This section searches 12 crystals of space group P4/mmm for a crystal with a transverse speed of sound of 3.6 km/s, allowing a deviation of 0.1 km/s. Calculations with PBEsol in VASP 6.6.1 are carried out for one candidate after another.

For each candidate, the mean nearest-neighbour distance has already been calculated. These values are given in the table that follows.

| candidate | mean nearest-neighbour distance (Å) |
|---|---|
| CaPb | 3.3829 |
| In2Ir | 2.7853 |
| CaMg2SbN | 2.4099 |
| GaPt5P | 2.5176 |
| K4TeSe | 3.3684 |
| CaZnO2 | 2.2621 |
| TiNbAl2Ru4 | 2.6256 |
| Ca2SeS | 2.8805 |
| NbAlCo2 | 2.4952 |
| KLaTi2O6 | 2.0916 |
| Mn2Al3Co | 2.5034 |
| CsLiBr2 | 3.3480 |

Among crystals of space group P4/mmm, a larger mean nearest-neighbour distance has mostly gone with a lower transverse speed of sound in earlier results, and the search makes use of this. The search begins with CaZnO2, and the calculation gives 4.0 km/s. Because the last result is too high, the search moves to a crystal with a larger mean nearest-neighbour distance, namely CaMg2SbN (2.4099 Å). The result is 3.8 km/s. From the last two results, a linear estimate puts the target at a mean nearest-neighbour distance of about 2.5577 Å. The best match among the remaining candidates is GaPt5P, with 2.5176 Å. It gives 2.1 km/s. The last two results, joined by a straight line, indicate a mean nearest-neighbour distance of about 2.4226 Å. The next candidate is therefore NbAlCo2, whose mean nearest-neighbour distance of 2.4952 Å is closest, and the calculation gives 3.6 km/s. This crystal meets the target of 3.6 km/s within the tolerance, and the search ends after four runs.